Among 9 films with (11-20) faces, I searched for one whose surface energy is 1.050 J/m² to within 0.060 J/m². Each candidate was calculated separately with PET-MAD-S 1.6 in UPET 0.3.1. The mean nearest-neighbour distance of each candidate is known from earlier calculations and is listed below.

| candidate | crystal structure | film | mean nearest-neighbour distance (Å) |
|---|---|---|---|
| Ca2PI(11-20) | R-3m | 12.9 Å | 2.91 |
| TiNbC(11-20) | P3m1 | 4.6 Å | 2.05 |
| MgZnSe2(11-20) | P3m1 | 4.1 Å | 2.41 |
| In2CS(11-20) | P3m1 | 7.6 Å | 2.24 |
| PdBi(11-20) | NiAs type | 8.6 Å | 2.77 |
| GeSn4C3(11-20) | R3m | 7.5 Å | 2.19 |
| AlAg(11-20) | R-3m | 8.9 Å | 2.73 |
| ZnCdAsI(11-20) | R3m | 4.4 Å | 2.46 |
| CoAgO2(11-20) | P6_3/mmc | 4.3 Å | 1.90 |

I guide the choice by a trend seen in earlier results for films with (11-20) faces: those with a larger mean nearest-neighbour distance mostly have a lower surface energy.

1. My first calculation was for In2CS(11-20). It gave 0.849 J/m².
2. The result is below the target. Next came TiNbC(11-20), with a smaller mean nearest-neighbour distance of 2.05 Å, which gave 3.164 J/m².
3. The two latest results, joined by a straight line, point to a mean nearest-neighbour distance of roughly 2.22 Å. I chose GeSn4C3(11-20), whose mean nearest-neighbour distance of 2.19 Å is closest, and got 1.098 J/m².

This crystal is the one I was looking for.